Dependence of the minimum direct gap of GaN (zinc blende) on biaxial strain in the (110) plane

The question addressed here is at which biaxial strain in the (110) plane the minimum direct gap of GaN (zinc blende) comes to 3.227 eV within 0.008 eV. Calculations with RS-DDH in VASP provide the answer. The geometries used here come from an earlier relaxation with r2SCAN. Calculations are available only at the settings -3, -2, -1 and 0 %.

Starting at 0 %, the calculation returns 3.059 eV. The value from the first run, made at the end of the available range, is too low. The search accordingly moves to the settings that remain on one side, beginning with -2 %, which gives 3.202 eV.

Because the previous step fell short, the setting is advanced to -3 %. The result is 3.227 eV. This satisfies the tolerance, which concludes the search.